The target is a maximum zone-centre phonon frequency without LO shift of 923.77 cm⁻¹ for BaSrO4 (Cmmm), with a tolerance of 1.00 cm⁻¹. The setting varied is the biaxial strain in the (100) plane. Each run uses r2SCAN+D4 in the unnamed code. Calculations could be carried out at -1, -0.5, 0, +0.5 and +1 % and at no other settings.

A first calculation at 0 % returns 930.98 cm⁻¹. The target is lower than this. A second point at -0.5 % is taken to find the direction. It returns 936.20 cm⁻¹.

By a linear estimate, the target lies at roughly +0.69 %. The run is made at +0.5 %, the nearest available setting. It returns 925.90 cm⁻¹. The direction was right, but the step was too small. A run at +1 % goes further and yields 921.04 cm⁻¹. Neither +0.5 % nor +1 % gives a result within the tolerance. Their results lie on opposite sides of the target of 923.77 cm⁻¹. The closest value is 925.90 cm⁻¹, from +0.5 %. Linear interpolation between them gives approximately +0.72 %.